The task is to find the biaxial strain in the (001) plane at which PdPb2 (I4/mcm) has a density of 11.906 g/cm³, within 0.010 g/cm³. The runs use PET-OMat-S in UPET. Only the following settings are available: -1, -0.5, 0, +0.5 and +1 %.

Run one is made at +1 % and gives 11.673 g/cm³. Next step: +0.5 %, chosen because the value is too low and stretching a crystal usually lowers its density. This run gives 11.708 g/cm³. Since the last step helped but fell short, 0 % comes next. It gives 11.769 g/cm³. Drawing a straight line through the last two results puts the target at about −1.12 %, so −1 % is run next and gives 11.903 g/cm³. The search therefore ends here, after four runs, with a result close enough to 11.906 g/cm³.